Calculations with PBE in VASP 6.6.1 show at which biaxial strain in the (010) plane the in-plane stress of Zn2CdHg2S5 (Imm2) comes to -0.73 GPa, within 0.10 GPa. Only the settings -1.5, -0.75, +0.75 and +1.5 % are available for runs.

At -1.5 %, the first run yields -1.41 GPa. The current result is too low. Because more stretching needs more tensile stress, the search turned to -0.75 %, which gave -0.70 GPa. The value falls within the tolerance. The search took two runs in all. The runs suggest, by interpolation, that -0.73 GPa is reached exactly at about -0.782 %.